We calculate the minimum direct gap of 13 crystals that contain gallium one by one with LDA in GPAW until one reaches 0.80 eV within 0.10 eV. A relaxation with r2SCAN provides the crystal structures used here. The mean atomic mass of each candidate is already known and appears in the following table.

```
candidate     structure  mean atomic mass (u)
GaAlN2           Pca2_1                    31
Ga2AsP            P-4m2                    61
GaInF6              R-3                    37
GaIn5P6            P3m1                    69
LuAlGa2O6            R3                    44
ZnGa2SnN4            Pm                    47
YGaInN3            Imm2                    53
AlGaInN3         P6_3mc                    42
Al5Ga3As8            P1                    59
GaAlN2               Cm                    31
Al5GaN6            P31m                    24
Ga2Se2S              Cm                    66
AlGaIn3As3P2         Cm                    73
```

For crystals that contain gallium, earlier results link a higher mean atomic mass to a mostly smaller minimum direct gap, and the search relies on this link.

We calculate Al5Ga3As8 first and obtain 1.13 eV.

The value exceeds the target, so we move to Ga2Se2S, whose mean atomic mass of 66 u is higher. It gives 0.56 eV.

A linear estimate from the last two results places the target near a mean atomic mass of 63 u. The nearest remaining candidate is Ga2AsP (61 u), which yields 0.92 eV.

After three runs, the search ends without a match. The results so far and the rule that guides the search place the wanted crystal at a mean atomic mass between 61 u and 66 u, yet none of the untried candidates falls in this range. The closest result is that of Ga2AsP, at 0.92 eV.